**Biaxial strain in the (11-20) plane required for a target minimum direct gap in YGaN2 (P3m1)**

We want to find the biaxial strain in the (11-20) plane that brings the minimum direct gap of YGaN2 (P3m1) to 2.42 eV, within 0.01 eV. The minimum direct gap is calculated with mBJ, using VASP. Before these calculations, the structures were relaxed with PBEsol. Only the settings -2.25, -1.5, -0.75 and 0 % can be used for the calculations.

The search begins at -0.75 %. The result is 2.48 eV. The result is too high. To see which way to move, a second run is made at -2.25 %, giving 2.36 eV.

The straight line through the last two points crosses the target at about -1.50 %. Running at -1.5 %, the closest available setting, gives 2.43 eV. That result is close enough to 2.42 eV, and the search stops.

The runs discussed so far are summarized below, in the sequence in which they were performed.

```
strain (%)  minimum direct gap (eV)
-0.75                          2.48
-2.25                          2.36
-1.5                           2.43
```